The question is this. At which strain along [110] under uniaxial stress does the band gap of Cu2HgI4 (I-42m) reach 0.561 eV, within 0.005 eV? Calculations with PBEsol in GPAW will answer it. The structures used here come from an earlier relaxation with PBE. Calculations are available only at the following settings: -2.4, -1.2, 0, +1.2 and +2.4 %.

We begin at 0 %. The result is 0.548 eV. The value is below the target. The direction to move is not yet known, so we try +1.2 %. The result is 0.561 eV. That value falls within the tolerance, and the search stops here.